# Search among crystals that contain lanthanum for a target mean nearest-neighbour distance

This search looks among 10 crystals that contain lanthanum for a mean nearest-neighbour distance of 2.7304 Å, within 0.0400 Å, calculating one candidate at a time with PBEsol in VASP 6.6.1.

Known values of mean atomic mass for all candidates are as follows.

| candidate | mean atomic mass (u) |
|---|---|
| LaGdAs2O8 (I-4m2) | 47.8 |
| La2MoGeN4 (P-6m2) | 62.8 |
| NaLaSi4 (Pmmm) | 45.7 |
| LaTiSeO2 (P4/mmm) | 59.5 |
| LaGa5Ir (P4/mmm) | 97.1 |
| CaLaIn2 (I4/mmm) | 102.2 |
| LaZrN2 (R-3m) | 64.5 |
| La4SeSO4 (C2/m) | 73.1 |
| LaScIn6 (P4/mmm) | 109.1 |
| La3GaN4 (Pm-3m) | 67.8 |

For crystals that contain lanthanum, earlier results indicate that the mean nearest-neighbour distance is mostly larger where the mean atomic mass is higher, which informs the choice of candidate.

The search begins with LaTiSeO2, which gives 2.2669 Å.

Too low. Next comes La4SeSO4, whose mean atomic mass is higher at 73.1 u, and it gives 2.5253 Å.

Since the result is too low, LaGa5Ir is chosen for its higher mean atomic mass (97.1 u). It gives 2.7044 Å.

This is within the tolerance of the target, so this crystal is the one sought.